Si2C3 (R3m): finding the right pressure for a target density

This search looks for the pressure that brings the density of Si2C3 (R3m) to 3.38 g/cm³ (tolerance 0.01 g/cm³). Calculations use PBEsol in VASP. The available settings are limited to 0, 3, 6, 9 and 12 GPa, and the answer must be sought among these.

Run 1 at 0 GPa gives 3.28 g/cm³.

6 GPa is the next setting to try, since the current value is too low and pressure raises the density. It comes out at 3.38 g/cm³. This falls within the tolerance of the target, and the search ends after two runs.